**Search for the biaxial strain in the (001) plane at which WO3 (P4/nmm) reaches a given in-plane stress**

Goal: an in-plane stress of 3.7 GPa for WO3 (P4/nmm), within 0.7 GPa, by varying the biaxial strain in the (001) plane. All runs use r2SCAN in VASP. Calculations can be run at -1.6, -0.8, +0.8 and +1.6 % and at no other settings.

The search starts at -1.6 % with a result of -7.2 GPa.

With the value too low, the search moves toward +0.8 % because more stretching needs more tensile stress. That run gives 3.8 GPa.

The result lies within the tolerance of the target, and the search stops after two runs.